## Biaxial strain in the (001) plane as a route to a target mean nearest-neighbour distance in AlGaIn2O6 (Cm)

At which biaxial strain in the (001) plane does the mean nearest-neighbour distance of AlGaIn2O6 (Cm) reach 1.9226 Å, within 0.0007 Å? Calculations with MACE-MPA-0+D3(BJ) in MACE 0.3.16 answer this. Runs could be performed at -3, -2, -1 and 0 % and at no other settings.

The search begins at 0 %, which gives 1.9238 Å.

Here the value was too high, and stretching a crystal usually moves its atoms apart. The next setting chosen on that basis was -1 %, giving 1.9204 Å.

Between -1 % and 0 %, which are neighbours among the available settings, the target of 1.9226 Å is crossed, yet both results miss the tolerance. Of these, 0 % comes closest at 1.9238 Å. Linear interpolation places the target near -0.4 %.